# Search over biaxial strain in the (10-10) plane for a target density of ZnCO3 (R-3c)

To find out which biaxial strain in the (10-10) plane brought the density of ZnCO3 (R-3c) to 4.542 g/cm³ (within 0.020 g/cm³), I did a series of calculations in VASP 6.6.1 with PBEsol. The calculations could only be run at -3, -1.5, 0, +1.5 and +3 %.

I started at -3 %, which gave 4.628 g/cm³. Since stretching a crystal usually lowers its density and the current value was too high, the next run went to -1.5 %. That run gave 4.545 g/cm³. That matched the target of 4.542 g/cm³ within the tolerance, so I stopped.